Search over biaxial strain in the (0001) plane for a prescribed mean nearest-neighbour distance of Ti2BrN (P-6m2)

This section describes a search for the biaxial strain in the (0001) plane at which the calculated mean nearest-neighbour distance of Ti2BrN (P-6m2) equals 2.2838 Å within 0.0020 Å. All runs used PBEsol as implemented in VASP 6.6.1. Runs are available at -2, -1, 0, +1 and +2 % and at no other settings.

We began at +2 %, which yields 2.3151 Å.
Given that stretching a crystal usually moves its atoms apart, and that the value found so far is too high, the search continues at 0 %. The result there is 2.2947 Å.
The last two values, joined by a straight line, point to about -1.1 %. Since -1 % is the closest available setting, it was used next and gives 2.2850 Å.
This lies within the tolerance, and the search ends here.